At which pressure does the minimum direct gap of Tl3BiF6 (Fm-3m) reach 2.708 eV, within 0.010 eV? We answer this with PBE calculations in Quantum ESPRESSO. For this question, the workflow performs runs at 0, 0.5, 1 and 2 GPa and at no intermediate setting.

A first run at 1 GPa returns 2.583 eV. The first result falls short of the target, but one point does not fix the direction. A run at 0 GPa gives 2.707 eV. This value falls within the tolerance, and the search concludes.